This memo records a search for the biaxial strain in the (11-20) plane at which CoO (R-3m) reaches a volume per atom of 8.90 Å³, give or take 0.02 Å³. All runs use PBEsol in VASP. Runs are available only at -2, -1, 0, +1 and +2 %.

At 0 % the result is 8.72 Å³. The value so far is too low. Since stretching a crystal usually gives it more volume, I moved to +2 %, which gave 8.90 Å³. That is within tolerance, so I stopped there.